To find where the volume per atom of BaSrTi2Se6 (P4/mmm) equals 25.0 Å³ within 0.1 Å³, we vary the pressure and calculate each setting with PBE in VASP. We compute this quantity only at 0, 2, 4 and 8 GPa.

We start at 4 GPa and obtain 24.3 Å³. Because pressure lowers the volume per atom and the present value is too low, we choose 0 GPa as the next setting. It gives 25.8 Å³. A linear estimate from the last two runs puts the target near 2.1 GPa, so we run at 2 GPa, the closest available setting, and obtain 25.0 Å³. With this value inside the tolerance around the target of 25.0 Å³, the search concludes.